The aim is to identify the biaxial strain in the (0001) plane for which MgZnO2 (R-3m) exhibits a band gap of 2.313 eV within 0.020 eV. The calculations employ PBEsol as implemented in GPAW 26.7.0. The available runs are restricted to settings of 0, +1.5, +3 and +4.5 %.

An initial calculation at 0 % yields 2.578 eV. A result that is too high at the outermost setting leaves only one direction open. The subsequent run therefore used +3 %, for which the value was 2.325 eV. With this result inside the tolerance, the search is complete after two runs in total.